Goal: a volume per atom of 10.94 Å³ (within 0.02 Å³) for Mg4SiGeO8 (P3m1), reached by changing the biaxial strain in the (10-10) plane. Calculations were done with PBEsol in VASP 6.6.1. Runs were only possible at 0, +0.75, +1.5 and +2.25 %.

At 0 %, the first calculation gave 10.73 Å³.

Because stretching a crystal usually gives it more volume and the last result was too low, the next setting followed directly: +0.75 %. Its run gave 10.83 Å³.

Following a straight line through the last two points, the target should be reached near +1.57 %. We used +1.5 %, the nearest available setting, and obtained 10.93 Å³.

It lay within the tolerance, and the search stopped there.